# Finding the strain along [11-20] under uniaxial stress that gives TiTaAlC (R3m) a chosen density

Here is our question. At which strain along [11-20] under uniaxial stress does the density of TiTaAlC (R3m) reach 7.889 g/cm³, within 0.010 g/cm³? We answer it with PBE calculations in VASP 6.6.1. Keep in mind that only a few settings are available. They are -3, -1.5, 0, +1.5 and +3 %.

We begin at 0 %. The first run gives 7.761 g/cm³. The current value is too low. Here the physics helps, since stretching a crystal usually lowers its density. The next setting is therefore −1.5 %. It gives 7.825 g/cm³. A linear estimate from the last two runs points to about −3.0 %. We cannot use that exact value. The closest setting is −3 %, and it gives 7.892 g/cm³. This result is within the tolerance. No more runs are needed.

Here are all the runs from this text, one per row, in the order they were made.

| strain (%) | density (g/cm³) |
|---|---|
| 0 | 7.761 |
| −1.5 | 7.825 |
| −3 | 7.892 |